Which of these 14 crystals of space group P-4m2 has a minimum optical phonon frequency of 21 cm⁻¹, within 5 cm⁻¹? We'll check them one by one, using LDA in CP2K. The table below shows the bulk modulus for each candidate. We have these from earlier calculations.

| candidate | bulk modulus (GPa) |
|---|---|
| Al2GaInSb4 | 54 |
| AlInP2 | 80 |
| ZrTiCo2P2 | 203 |
| GePbC2 | 152 |
| SiGeS4 | 41 |
| InBSb2 | 66 |
| CdHgI4 | 17 |
| In2SbP | 56 |
| Ga2SbAs | 63 |
| Cd2TeS | 54 |
| Si3Ge | 92 |
| AlIn5Bi6 | 42 |
| GeSn2C | 85 |
| Al2AsP | 81 |

For crystals of space group P-4m2, a higher bulk modulus mostly goes with a higher minimum optical phonon frequency. That is what earlier results show. So it guides our choice.

For Al2AsP, the minimum optical phonon frequency is 119 cm⁻¹. That's our starting point. That's above the target. We go for a lower bulk modulus: CdHgI4, with 17 GPa. Result: 21 cm⁻¹. That is within the tolerance of the target. So we have found it, after two runs.